Among 12 crystals of four elements, I looked for one with a minimum direct gap of 5.9 eV within 0.2 eV, calculating the minimum direct gap with LAK in VASP 6.6.1 for one candidate at a time. The structures used here had been relaxed with PBEsol in advance.

The candidates and their known mean atomic masses are shown in the table below.

| candidate | mean atomic mass (u) |
|---|---|
| Ba2LaTaO6 (C2/m) | 69.1 |
| AlGa2AsP2 (P3m1) | 50.5 |
| NaHf2BiO6 (I-42m) | 68.5 |
| KHSO4 (P2_1/c) | 19.5 |
| SrLaGaO4 (I4mm) | 51.5 |
| Cs2IBrO6 (Cm) | 56.9 |
| AlGaIn2Sb4 (R3m) | 101.7 |
| Li2TaNbO6 (R-3) | 38.4 |
| Sr2LaTaO6 (Pmm2) | 59.1 |
| Si2GeSnO8 (Cmmm) | 31.3 |
| CaLi2SiO4 (I-42m) | 18.3 |
| YScGaN3 (P3m1) | 40.9 |

For crystals of four elements, previous results indicate that the minimum direct gap is mostly smaller when the mean atomic mass is higher. This guided my selection.

I started the search with AlGaIn2Sb4, whose minimum direct gap came out as 0.3 eV. The value falls short of the target. I therefore chose a candidate with a lower mean atomic mass, namely KHSO4 (19.5 u), and obtained 6.0 eV. With this result inside the tolerance, I identified this crystal as the one sought.